Using PET-OMat-S in UPET, we calculate the volume per atom of one candidate at a time, looking among 10 crystals of space group P3m1 that contain nitrogen for one that gives 11.21 Å³ within 0.40 Å³. We already have the mean atomic mass for all the candidates, as listed here.

| candidate | mean atomic mass (u) |
|---|---|
| GaSiCN | 31 |
| EuSnN2 | 75 |
| TaNbCrN3 | 61 |
| AlInB4N6 | 22 |
| Al2In4P3N3 | 54 |
| TaWN2 | 98 |
| ZrNb4VN6 | 50 |
| CdGeBiN | 102 |
| NbAlN2 | 37 |
| NbCr2MoN4 | 44 |

Earlier results for crystals of space group P3m1 that contain nitrogen show that those with a higher mean atomic mass mostly have a larger volume per atom. We can use this to guide our choice.

We start with Al2In4P3N3. The calculation gives 19.05 Å³. We are above the target, so we go to AlInB4N6, whose mean atomic mass of 22 u is lower. This gives 8.16 Å³. From a linear estimate through the last two points, the target lay near a mean atomic mass of 31 u. The nearest candidate left was GaSiCN, with 31 u. Its result was 11.02 Å³. This is within the tolerance of the target, so this crystal is the one we were looking for.